Problem: which of 12 crystals that contain arsenic has a band gap of 0.4 eV, within 0.1 eV? The band gap is calculated with HSE06+D3(BJ) in VASP 6.6.1, one candidate at a time. The structures used here are those relaxed with r2SCAN.

The mean atomic mass is already known for each candidate and is listed below.

```
candidate              mean atomic mass (u)
Al5InSb5As (Cm)                        77.8
AlIn4As3P2 (R3m)                       77.3
ZnAuAs (half-Heusler)                 112.4
In3SbAsP (Pm)                          95.4
Al5In3Sb3As2P3 (Pm)                    68.0
Ga2InSb2As (Cm)                        95.5
Ga2InAs3 (P6_3mc)                      79.8
In8SbAs6P (Cm)                         95.1
Ga4As3P (P-43m)                        66.8
In3Sb2As (I-4m2)                      110.5
Al3In2As3P2 (R3m)                      59.7
AlGa2As2N (Pm)                         55.0
```

In earlier results for crystals that contain arsenic, the mean atomic mass and the band gap mostly move in opposite directions: a higher mean atomic mass, a smaller band gap. This trend guides the search among the candidates.

First candidate: Al5In3Sb3As2P3, with 0.8 eV. Too high, so a higher mean atomic mass is chosen: Al5InSb5As, at 77.8 u. Result: 1.3 eV. For Al5InSb5As, the value moved away from the target. This shows that the mean atomic mass is not the only factor. We continue. To lower the result, In3Sb2As is taken next, with a higher mean atomic mass of 110.5 u. It gives 0.2 eV. Too low. Next is a crystal with a lower mean atomic mass, namely Ga2InSb2As (95.5 u), which gives 0.3 eV. The tolerance is met, and the search ends with this crystal.